Which of 12 crystals that contain mercury has a formation energy of -1.820 eV/atom, within 0.060 eV/atom? The formation energy is calculated with r2SCAN in the unnamed plane-wave code, one candidate at a time.

Earlier calculations give the mean nearest-neighbour distance of each candidate, as listed in the table below.

<table>
<tr><th>candidate</th><th>structure</th><th>mean nearest-neighbour distance (Å)</th></tr>
<tr><td>Zn3Hg3Se2S4</td><td>P3m1</td><td>2.44</td></tr>
<tr><td>HgPb2F6</td><td>I4/mmm</td><td>2.32</td></tr>
<tr><td>MgHg4Se5</td><td>I-4m2</td><td>2.65</td></tr>
<tr><td>HgPbAsBr</td><td>R3m</td><td>2.67</td></tr>
<tr><td>Hg3PbSe4</td><td>P-43m</td><td>2.73</td></tr>
<tr><td>ZnCd2Hg2S5</td><td>Cm</td><td>2.46</td></tr>
<tr><td>ZnCdHgTe3</td><td>Imm2</td><td>2.75</td></tr>
<tr><td>HgPb2SeS2</td><td>P-3m1</td><td>2.91</td></tr>
<tr><td>HgZnTe2</td><td>P3m1</td><td>2.70</td></tr>
<tr><td>CdHgTeS</td><td>P4/mmm</td><td>2.88</td></tr>
<tr><td>HgS</td><td>wurtzite</td><td>2.57</td></tr>
<tr><td>HgPb3Se4</td><td>R-3m</td><td>3.02</td></tr>
</table>

In crystals that contain mercury, as earlier results show, the formation energy is mostly higher where the mean nearest-neighbour distance is larger. This points to which candidate to take. We begin with CdHgTeS. Its formation energy comes out as -0.262 eV/atom. Too high. A smaller mean nearest-neighbour distance should help, so the next candidate is HgPb2F6, with a mean nearest-neighbour distance of 2.32 Å. It gives -2.154 eV/atom. From a straight line through the two latest results, we expect the target near a mean nearest-neighbour distance of 2.42 Å. The nearest remaining candidate is Zn3Hg3Se2S4, with 2.44 Å, which gives -0.545 eV/atom. We can now state the result of the search. Based on what has been computed and on the rule that directed the choices, the mean nearest-neighbour distance we are looking for lies between 2.32 Å and 2.44 Å. No untried candidate falls within these limits. The closest result remains that of HgPb2F6, at -2.154 eV/atom.